**Selecting a crystal from films that contain indium by its ionisation energy**

Which of 14 films that contain indium has an ionisation energy of 5.242 eV, within 0.020 eV? The ionisation energy is calculated for one candidate at a time with PBEsol in VASP.

The following table gives the band gap of the candidates, as obtained in earlier calculations.

| candidate | crystal structure | film | band gap (eV) |
|---|---|---|---|
| AlInAs2(11-20) | P3m1 | 16.6 Å | 1.0 |
| In4As2PN(11-20) | R3m | 8.1 Å | 0.7 |
| Al3InN4(11-20) | P3m1 | 8.0 Å | 1.4 |
| Al3In2As5(100) | Imm2 | 8.3 Å | 1.1 |
| Ga4InSbAs4(11-20) | R3m | 4.1 Å | 1.4 |
| AlIn2P3(010) | Cc | 7.0 Å | 1.5 |
| In3SbP2(11-20) | P3m1 | 4.3 Å | 1.5 |
| Ga5InAs6(010) | Cm | 12.2 Å | 0.8 |
| Ga4InP5(010) | Cm | 7.8 Å | 1.2 |
| Sr2InPO6(110) | Fm-3m | 10.9 Å | 0.2 |
| InCuTe2(110) | I-42d | 6.5 Å | 0.3 |
| Al4InAs3P2(11-20) | R3m | 4.0 Å | 1.9 |
| GaIn3N4(11-20) | R3m | 5.2 Å | 0.5 |
| Ba9GaIn2N9(0001) | – | 8 Å, In at the surface | 0.6 |

In earlier results for films that contain indium, the ionisation energy mostly rises with the band gap, so that a larger band gap goes with a higher ionisation energy. The candidates are chosen accordingly.

1. For the first candidate, AlInAs2(11-20), the calculation gives 4.982 eV.
2. Because the value is too low, the search turns to Ga4InP5(010), which has a larger band gap (1.2 eV). The calculation gives 5.329 eV.
3. By a straight line through the two latest results, the target lies near a band gap of 1.1 eV. So next is Al3In2As5(100), at 1.1 eV: 5.238 eV.

The search is complete after three runs, because this crystal matches the target within the tolerance.